The question is which pressure brings the lattice parameter a of AlCu2Ag (R-3m) to 4.152 Å, within 0.007 Å. Calculations with PBE in VASP answer it. The available settings are 0, 4, 8 and 16 GPa. No others can be run.

The search starts at 0 GPa. The result is 4.300 Å. So far the result is too high. Since pressure usually shortens the lattice parameters, the next setting is 8 GPa. It gave 4.218 Å.

The linear estimate from the last two runs is about 14.4 GPa. The closest setting on offer is 16 GPa. The result is 4.154 Å. The result lies within the tolerance. No further runs are needed.

All runs appear below in the order in which they were made.

| pressure (GPa) | a (Å) |
|---|---|
| 0 | 4.300 |
| 8 | 4.218 |
| 16 | 4.154 |